Search among crystals that contain gold for a target maximum zone-centre phonon frequency without LO shift

Among 12 crystals that contain gold, which one has a maximum zone-centre phonon frequency without LO shift of 233.60 cm⁻¹, within 4.00 cm⁻¹? EAM calculations in LAMMPS are run for one candidate at a time.

Volume per atom for each candidate, from earlier calculations:

| candidate | structure | volume per atom (Å³) |
|---|---|---|
| FeAuPt2 | P4/mmm | 14.4 |
| AgAu3Pd2 | C2/m | 16.1 |
| FeNi2Au | Pmma | 12.6 |
| TiCu2Au | F-43m | 15.0 |
| Au3Pd | I4/mmm | 16.4 |
| Ni2Au | C2/m | 13.1 |
| Au6PdPt | P4/mmm | 16.4 |
| NiAu7 | Fm-3m | 16.3 |
| FeCo2Ni4Au | Pmm2 | 11.8 |
| AuPt7 | Fm-3m | 15.3 |
| Cu3Au5 | I4/mmm | 14.6 |
| CoAgAu2 | Pmm2 | 15.5 |

For crystals that contain gold, earlier results indicate that the maximum zone-centre phonon frequency without LO shift is mostly lower where the volume per atom is larger. The search uses this to decide which candidate to try. NiAu7 is calculated first. It gives 136.69 cm⁻¹. Too low. Next is a crystal with a smaller volume per atom, Ni2Au at 13.1 Å³. Result: 236.11 cm⁻¹. This is the one that was looked for, with the target of 233.60 cm⁻¹ met.